## Adjusting biaxial strain in the (0001) plane to reach a target minimum direct gap in Ba2CuO2F (R-3m)

For Ba2CuO2F (R-3m), the biaxial strain in the (0001) plane is sought at which the minimum direct gap equals 2.49 eV to within 0.01 eV. The calculations employ r2SCAN and were run in the unnamed code. Only the settings -1, 0, +1 and +2 % are open to calculation in the present work.

The initial run was made at −1 % and produced 2.61 eV. The first run used the setting at one end of the range, and its value came out too high. That leaves only the settings on one side, so +1 % is tried next. It gives 2.49 eV. The tolerance is met, and the search is accordingly closed.